### Dependence of the density of NaLaTi2O6 (P4/mmm) on biaxial strain in the (100) plane

At what biaxial strain in the (100) plane does the density of NaLaTi2O6 (P4/mmm) come to 5.09 g/cm³, within 0.01 g/cm³? Calculations with r2SCAN in VASP answer this. The runs are restricted to -2, -1, 0, +1 and +2 %.

The search starts at 0 %, with 5.02 g/cm³. The result is too low, and because stretching a crystal usually lowers its density, the correction points toward -2 %. The run there gives 5.16 g/cm³. By a straight line through the two latest runs, the target lies at about -1.0 %, so -1 % is next, giving 5.09 g/cm³. This is within the tolerance of the target, and the search ends.